The task is to find, among 12 crystals of space group I-4m2, a crystal whose minimum optical phonon frequency is 108.3 cm⁻¹, within 3.0 cm⁻¹. Each candidate is calculated in turn with SevenNet-l3i5 as implemented in SevenNet 0.13.0.

The bulk modulus of each candidate is known from earlier calculations and is listed in the following table.

| candidate | bulk modulus (GPa) |
|---|---|
| Cd2HgSe2S | 47.2 |
| Al3P2N | 92.3 |
| MgCd2Se2S | 47.6 |
| MgHg2Te2Se | 36.2 |
| BeCd2Se2S | 55.1 |
| Ta2Mo2CN | 225.0 |
| LaTaSi2O8 | 171.6 |
| MnCoB2 | 243.0 |
| Al5In2P7 | 72.0 |
| In3AsP2 | 54.8 |
| Co2PtIr | 269.9 |
| GdFeCoGe2 | 120.7 |

For crystals of space group I-4m2, earlier results indicate that the minimum optical phonon frequency is mostly higher when the bulk modulus is higher. The search makes use of this. The search begins with BeCd2Se2S. Its minimum optical phonon frequency is 43.8 cm⁻¹. The value falls short of the target, so we turn to a higher bulk modulus and calculate Ta2Mo2CN (225.0 GPa), which yields 97.2 cm⁻¹. A linear estimate from the last two results places the target near a bulk modulus of 260.3 GPa. The closest remaining candidate is Co2PtIr (269.9 GPa), which yields 108.8 cm⁻¹. This crystal is therefore the one that was sought, and the search ends after three runs.